Which of these 12 crystals that contain lead has a formation energy of -0.813 eV/atom, within 0.100 eV/atom? I calculated the formation energy one candidate at a time with MACE-MPA-0 in MACE. For each candidate, the volume per atom from earlier calculations is as follows.

| candidate | structure | volume per atom (Å³) |
|---|---|---|
| Zn3PbSe4 | Pm-3m | 22.23 |
| Sn3Pb | I-42d | 29.78 |
| PbPN3 | Amm2 | 15.25 |
| TiPbSe3 | P4mm | 28.82 |
| SrRu2PbO6 | Imm2 | 12.71 |
| Y2SnPbO6 | R-3 | 15.97 |
| HfAl2PbO6 | P4/mmm | 10.54 |
| ZrHfPb2O6 | I4/m | 14.40 |
| PbSb | I-4m2 | 31.31 |
| PbSb | P4/mmm | 32.26 |
| Sr2TiPbO6 | P4/mmm | 14.00 |
| CdPbSe2 | P3m1 | 35.03 |

Guide for the choice: in earlier results for crystals that contain lead, those with a larger volume per atom mostly also have a higher formation energy.

1. First candidate: SrRu2PbO6. Its formation energy comes out at -1.499 eV/atom.
2. That's too low, so next is a crystal with a larger volume per atom: Y2SnPbO6, at 15.97 Å³. It gives -2.528 eV/atom.
3. With Y2SnPbO6, the result moved off target despite its volume per atom. The search goes on. A result that low called for a larger volume per atom. The next candidate, TiPbSe3, with a volume per atom of 28.82 Å³, gave -0.750 eV/atom.

This crystal fits the target of -0.813 eV/atom. The search ends here.